# Looking through single layers for a target electron affinity

Here is how I searched the 12 single layers for one with an electron affinity of 2.7 eV, to within 0.1 eV. Each electron affinity was calculated separately with AM05 in Quantum ESPRESSO. I should add that the structures used here had already been relaxed with PBE.

The table below lists the band gap of each candidate, taken from earlier calculations.

| candidate | band gap (eV) |
|---|---|
| Hf3Se5S | 0.991 |
| Bi2Te3 | 1.046 |
| CaMgCl4 | 5.425 |
| MoS2 | 1.665 |
| Mo3Se2S4 | 1.589 |
| PtSnS4 | 1.224 |
| Sn2SeS | 1.171 |
| Ge2SeS | 1.350 |
| WMoS4 | 1.716 |
| Sb2Te3 | 0.724 |
| SnSe2 | 0.772 |
| MoSe2 | 1.456 |

Earlier results for single layers show that those with a larger band gap mostly have a smaller electron affinity, and I used this to guide the choice.

For Mo3Se2S4, the first one I calculated, the result was 4.1 eV. Being too high, the result pointed to a crystal with a larger band gap. That was CaMgCl4, at 5.425 eV, with a result of 2.7 eV. That matches 2.7 eV, so this crystal is the one the search was after.